Calculations with PET-OMat-S in UPET are used to find which of 11 crystals of space group Pm has a transverse speed of sound of 1.956 km/s to within 0.070 km/s, treating one candidate at a time. The table below gives the known mean atomic mass of every candidate.

```
candidate      mean atomic mass (u)
Al3Ga3In2N8                   39.49
Nb3CoNi4Si4                   57.06
CoRh                          80.92
CuAg3P4Se4                    68.91
Nb2PtIrW4                    163.56
Co3Mo3Si2Sn2                  75.82
Sc2AlGa4InAs8                 69.37
CoPd3Pt4Si8                   86.45
NiPd3Pt2Si3                   94.71
YScAl2N4                      30.48
TiPt7Si5Ge3                  110.73
```

Earlier results for crystals of space group Pm show that those with a higher mean atomic mass mostly have a lower transverse speed of sound. This guides the choice of candidates.

1. For Sc2AlGa4InAs8, the first candidate, the result is 2.141 km/s.
2. Because the result lies above the target, the choice falls on a crystal with a higher mean atomic mass, namely Co3Mo3Si2Sn2 (75.82 u). The calculated value is 2.636 km/s.
3. With Co3Mo3Si2Sn2, the search moved away from the target rather than toward it, in contradiction to the rule of thumb. Evidently more than the mean atomic mass is involved. The search is carried on from here. To bring the result down, a candidate with a higher mean atomic mass is needed. The next calculation is for TiPt7Si5Ge3, with a mean atomic mass of 110.73 u, and gives 1.962 km/s.

This lies within the tolerance, and the crystal is accordingly the one being looked for.